Finding the biaxial strain in the (0001) plane that gives ZnGeN2 (R3m) a chosen minimum direct gap

Here we search for the biaxial strain in the (0001) plane that gives ZnGeN2 (R3m) a minimum direct gap of 0.983 eV, to within 0.020 eV. The calculations are done with PBEsol0, using VASP 6.6.1. These calculations did not relax the structures themselves. The structures had already been relaxed with PBEsol. It helps to know from the start that runs are possible only at -1.6, -0.8, 0, +0.8 and +1.6 % and at no setting in between.

To start, we run the calculation at −0.8 %. It gives 1.244 eV. This is too high. From one run alone we cannot tell which way to move, so a second run is made at 0 %. It gives 1.158 eV. A linear estimate from the last two runs puts the target at about +1.63 %. The nearest setting we can use is +1.6 %, which gives 0.983 eV. That result lies within the tolerance, and we can stop here. The search took three runs.